Calculations with rev-vdW-DF2, carried out in Quantum ESPRESSO, are used to find the biaxial strain in the (0001) plane that brings the mean nearest-neighbour distance of ZrHf2TiSe8 (P-3m1) to 2.652 Å, within 0.002 Å. Runs exist for -2.4, -1.2, 0, +1.2 and +2.4 % only.

A first calculation at +1.2 % returns 2.660 Å.

At this point the value is too high. From physics, stretching a crystal usually moves its atoms apart, so 0 % comes next, with a result of 2.651 Å.

Here the result is close enough to 2.652 Å to fall within the tolerance, which ends the search.

For exactly 2.652 Å, interpolating between runs gives a setting of about +0.13 %.